### Volume per atom of Hf2TeSe2S (Cm) as a function of strain along [001] under uniaxial stress

Here the volume per atom of Hf2TeSe2S (Cm) should come out at 25.43 Å³, within 0.04 Å³. The unknown is the strain along [001] under uniaxial stress. We search for it with PBE+D3(BJ) runs in GPAW 26.7.0. Runs are only possible at -2.4, -1.2, 0, +1.2 and +2.4 %.

At +1.2 %, the starting point, the value is 25.24 Å³.

The result so far is too low. Physics gives a guide here: stretching a crystal usually gives it more volume. Following it, we choose +2.4 % and obtain 25.43 Å³. The result falls within the tolerance. No further runs are needed.